**Going through crystals that contain scandium to hit a chosen shear modulus**

Here we have 15 crystals that contain scandium, and we want the one whose shear modulus is 105.25 GPa, within 5.00 GPa. We'll compute shear modulus candidate by candidate with PET-OMat-S in UPET. Here is the formation energy of each candidate, from earlier calculations:

```
candidate           formation energy (eV/atom)
Sc4GaB2N7 (Cm)                          -1.098
Sc4Fe3CoRh4 (P2/m)                      -0.532
YSc4N5 (Immm)                           -1.895
Y2Sc2Si3 (P-6m2)                        -0.391
Sc2ZrNbAg4 (Pmm2)                       -0.006
Sc4AlRu3 (Im-3m)                        -0.525
Sc4Ga2PtIr (R-3m)                       -0.851
Sc7V (P-6m2)                             0.117
ScTaPd6 (P4/mmm)                        -0.683
YSc3GaN5 (R3m)                          -1.492
YSc4InN6 (Cm)                           -1.527
ScTaC2 (R-3m)                           -0.736
Sc3In2N5 (C2/m)                         -1.044
Y3Mg4Sc (Im-3m)                         -0.079
ScZrMnCo (P4mm)                         -0.184
```

Looking at earlier results for crystals that contain scandium, we see that a higher formation energy usually comes with a lower shear modulus. That tells us where to look.

We start with ScTaPd6, and its shear modulus comes out at 83.44 GPa. This is too low. A crystal with a lower formation energy is next. This is Sc3In2N5, with a formation energy of -1.044 eV/atom. It gives 107.53 GPa. So this is the crystal we were looking for.